### How to pick, from films that contain scandium, a crystal with a given band gap

In this example we have 12 films that contain scandium and want to find one whose band gap is 0.98 eV, within 0.09 eV. The band gap is calculated for one candidate at a time, using PBE in the unnamed plane-wave code.

The mean nearest-neighbour distance of each candidate is already known from earlier calculations, and the table below lists it.

<table>
<tr><th>candidate</th><th>crystal structure</th><th>film</th><th>mean nearest-neighbour distance (Å)</th></tr>
<tr><td>ScTaO4(010)</td><td>C2/c</td><td>5.4 Å</td><td>1.9046</td></tr>
<tr><td>YScPb(100)</td><td>I4/mmm</td><td>6.7 Å</td><td>3.1396</td></tr>
<tr><td>Sc3GaN4(100)</td><td>I4/mmm</td><td>9.0 Å</td><td>2.1617</td></tr>
<tr><td>Sc3AlN4(010)</td><td>C2/m</td><td>4.7 Å</td><td>2.0180</td></tr>
<tr><td>ScTaCo2(110)</td><td>P4/mmm</td><td>6.5 Å</td><td>2.5520</td></tr>
<tr><td>Sc3InN4(110)</td><td>P4/mmm</td><td>4.6 Å</td><td>2.1582</td></tr>
<tr><td>Sc2SeC(11-20)</td><td>R3m</td><td>9.5 Å</td><td>2.2145</td></tr>
<tr><td>CuScO2(11-20)</td><td>P6_3/mmc</td><td>8.1 Å</td><td>1.8914</td></tr>
<tr><td>ScAlGaN3(010)</td><td>C2/c</td><td>13.9 Å</td><td>2.0575</td></tr>
<tr><td>ScNbSi2(010)</td><td>Pmc2_1</td><td>15.6 Å</td><td>2.5358</td></tr>
<tr><td>La2ScNbTe2(100)</td><td>–</td><td>9 Å, Nb at the surface</td><td>2.9238</td></tr>
<tr><td>ScAl2InO6(010)</td><td>P2_1/c</td><td>5.1 Å</td><td>1.8574</td></tr>
</table>

A helpful pattern comes from earlier results for films that contain scandium: when the mean nearest-neighbour distance is larger, the band gap is mostly smaller. We use this to decide where to look.

A first calculation for La2ScNbTe2(100) gives 0.00 eV. To bring the value up toward the target, we pick a crystal with a smaller mean nearest-neighbour distance, namely ScTaCo2(110) with 2.5520 Å. It yields 0.00 eV. This is too low, so we next try a crystal with a smaller mean nearest-neighbour distance: Sc2SeC(11-20), whose mean nearest-neighbour distance is 2.2145 Å. It gives 0.79 eV. From a linear estimate based on the last two results, the target lies at a mean nearest-neighbour distance of about 2.1333 Å. Among those left, Sc3InN4(110) is nearest (2.1582 Å) and gives 0.99 eV. With this result we have found the crystal we were after, and no further calculations are needed. In total, the search for 0.98 eV took four runs.